Progress on finding the pressure that gives SrSnO3 (cubic perovskite) the wanted band gap

The question for this part of the work was at what pressure the band gap of SrSnO3 (cubic perovskite) comes to 1.536 eV, within 0.040 eV. We answered it with PBEsol calculations in Quantum ESPRESSO 7.5. Our runs are restricted to 0, 2.5, 5 and 10 GPa, which means any answer must come from among these points.

The search opened with a run at 0 GPa, which gave 1.351 eV.

Since the first result was too low and had come from a setting at the edge of the range, every remaining candidate lay on a single side of it. The search moved to 2.5 GPa, and this run gave 1.550 eV.

That is close enough to the target of 1.536 eV, and no further runs were needed.

By interpolation between the runs, exactly 1.536 eV corresponds to a setting of about 2.32 GPa.